Biaxial strain in the (001) plane as a handle on the volume per atom of TaNbC (P2/m)

The task is to find the biaxial strain in the (001) plane that brings the volume per atom of TaNbC (P2/m) to 13.54 Å³, within 0.02 Å³, using PBEsol in GPAW. Our options for the calculation are -1, -0.5, 0, +0.5 and +1 %. Any answer has to be one of these.

Starting with 0 %, the result is 13.70 Å³. We are too high at this point. The physics helps here: stretching a crystal usually gives it more volume. So we move to -1 %, and that gives 13.53 Å³. So we are within the tolerance of the target and can stop here. An interpolation between the runs gives about -0.941 % as the setting for exactly 13.54 Å³.